### Tuning the mean nearest-neighbour distance of Bi2Te3 (single layer) by share of Te replaced by S

My aim in this section is to find the share of Te replaced by S at which Bi2Te3 (single layer) attains a mean nearest-neighbour distance of 2.930 Å, to within 0.020 Å. The calculations were done with PET-OMat-S, using UPET 0.3.1. Calculations are available only at the following settings: 0, 33.3, 50, 83.3 and 100 %.

The first run, at 83.3 %, gives 2.822 Å. That is too low, but from one point alone I cannot tell which direction raises it. I therefore tried 33.3 % and obtained 2.920 Å. That is close enough to 2.930 Å, and the search is complete.